## The strain normal to the plane of MgS (rock salt) as a function of biaxial strain in the (001) plane

To pin down the biaxial strain in the (001) plane at which MgS (rock salt) had a strain normal to the plane of 0.4 %, within 0.1 %, a series of PBEsol runs was made in Quantum ESPRESSO. Only a fixed set of settings was available for the simulations: -1.5, -0.75, +0.75 and +1.5 %.

The initial run was made at +1.5 % and gave -0.8 %. The value so far was too low. Since a crystal that is stretched in a plane usually gets thinner across it, the next run used +0.75 %, which gave -0.4 %. Drawing a straight line through the two latest results suggested about -0.75 %. The nearest setting, -0.75 %, gave 0.4 %. With that, the target of 0.4 % was met, and the search stopped.